Finding the biaxial strain in the (001) plane that gives Al2Ru (Fddd) a chosen minimum direct gap

The aim here is to find the biaxial strain in the (001) plane at which the minimum direct gap of Al2Ru (Fddd) comes to 1.96 eV, within 0.01 eV. Each step is an HSE12 calculation run in VASP. We take the structures as relaxed with r2SCAN, a separate method from the one behind the tabulated values. Calculations are available only at -2, -1, 0, +1 and +2 %, so the answer has to be one of these settings.

At -2 %, the starting point, the result is 1.99 eV. Starting from the end of the range gave a value that was too high. That leaves settings on one side only. With -1 % the result is 1.96 eV. This is within the tolerance, so the search ends here.